Which of these 10 crystals of space group C222 has a Young's modulus of 29 GPa, give or take 3 GPa? We go through them one by one, computing the Young's modulus with SevenNet-0 in SevenNet.

Here is the formation energy for each candidate, taken from earlier calculations:

```
candidate	formation energy (eV/atom)
Ti3NbO8	-2.9381
AlIn3Au2Sb6	-0.0863
CuAuSn8	-0.0422
Ga6P5N	-0.3200
Zr2HfSiO8	-3.1257
ZrHfNb2O8	-2.9173
Al6P5N	-0.6718
In6P5N	-0.0898
MgZn3Cd2O6	-1.4991
Zr2HfNbO8	-3.1591
```

For crystals of space group C222, earlier results show that the formation energy and the Young's modulus mostly move in opposite directions, with a higher formation energy going along with a lower Young's modulus, and that guides the search. The first candidate is MgZn3Cd2O6, with a Young's modulus of 87 GPa. The value lies above the target. A crystal with a higher formation energy should help, so CuAuSn8 (−0.0422 eV/atom) is next, giving 21 GPa. The linear estimate from the last two results is a formation energy of about −0.2188 eV/atom. Of those left, Ga6P5N is nearest, with −0.3200 eV/atom, and it comes out at 79 GPa. A straight line through the last two results puts the target at a formation energy of about −0.0805 eV/atom. Among the candidates left, AlIn3Au2Sb6 comes nearest with −0.0863 eV/atom, and it gives 23 GPa. Following a straight line through the last two results lands at a formation energy near −0.1113 eV/atom. In6P5N, at −0.0898 eV/atom, is the nearest remaining match, and it gives 61 GPa. We were aiming for 29 GPa, and combining everything computed so far with the rule we searched by, the wanted crystal should have a formation energy between −0.0898 eV/atom and −0.0863 eV/atom. The trouble is that no untried candidate lies in that range. Across five runs, the closest value was 23 GPa, for AlIn3Au2Sb6.